**Screening films that contain germanium by work function**

Which of 9 films that contain germanium has a work function of 4.201 eV, within 0.020 eV? We calculate the work function with PBEsol in the unnamed plane-wave code, one candidate at a time. The table lists the mean nearest-neighbour distance of every candidate, taken from earlier calculations.

| candidate | crystal structure | film | mean nearest-neighbour distance (Å) |
|---|---|---|---|
| Hf2Ti2Si6GeSn(100) | – | 9 Å, Sn at the surface | 2.566 |
| PdGe(010) | Pnma | 7.2 Å | 2.454 |
| SiGe3SnPb2C(010) | Amm2 | 8.3 Å | 2.375 |
| V2Ru3Ge2(11-20) | R3m | 4.1 Å | 2.363 |
| Ti2PdSi2Ge(001) | – | 9 Å, Pd at the surface | 2.541 |
| PdPtSiGe(110) | Pmc2_1 | 9.3 Å | 2.440 |
| NiPdSiGe(100) | Pmn2_1 | 3.4 Å | 2.243 |
| NiPdGe2(010) | Pmc2_1 | 18.0 Å | 2.395 |
| NbGe2(11-20) | P6_222 | 10.7 Å | 2.633 |

Among films that contain germanium, a larger mean nearest-neighbour distance mostly goes with a smaller work function, according to earlier results. This guides our next pick.

First we calculate NiPdGe2(010), which gives a work function of 4.377 eV. The value is too high. Next comes PdGe(010), whose mean nearest-neighbour distance of 2.454 Å is larger, and it gives 4.586 eV. Contrary to the rule of thumb, PdGe(010) takes us further from the target. Clearly, the mean nearest-neighbour distance is not all that counts. We need a lower value, so we choose NbGe2(11-20), with a larger mean nearest-neighbour distance of 2.633 Å. Its result is 4.207 eV. This crystal meets the requirement, and we end the search.